Which of 10 crystals of four elements has a shear modulus of 98 GPa, within 3 GPa? The shear modulus is determined for one candidate at a time with UPET 0.3.1 using PET-OMat-S. For each of the candidates, the mean nearest-neighbour distance has already been calculated in earlier work, and these values are collected in the table below.

| candidate | structure | mean nearest-neighbour distance (Å) |
|---|---|---|
| Cd3HgTe3S | P3m1 | 2.76 |
| Mg4Hg4Se3S5 | R3m | 2.54 |
| Cs2BaHfS4 | P-3m1 | 2.99 |
| Y4MgScIr2 | R-3m | 3.06 |
| Mg2Hg4SeS5 | P3m1 | 2.54 |
| ZnCu2PbS4 | Pmn2_1 | 2.35 |
| TaNbIrRu5 | Pmm2 | 2.75 |
| MnFeNi9Pt | P4mm | 2.50 |
| Zr2NbMo3N6 | P3m1 | 2.18 |
| HfTi2NbO8 | Cmm2 | 2.00 |

Since earlier results for crystals of four elements show that those with a larger mean nearest-neighbour distance mostly have a lower shear modulus, the mean nearest-neighbour distance of each candidate offered a guide to where its shear modulus would lie.

1. The search starts with Zr2NbMo3N6, for which the calculation gives 51 GPa.
2. The value lies below the target, which points to a candidate whose mean nearest-neighbour distance is smaller. For HfTi2NbO8, with 2.00 Å, the result is 98 GPa.

The crystal thus satisfies the requirement, and the search concluded after two runs.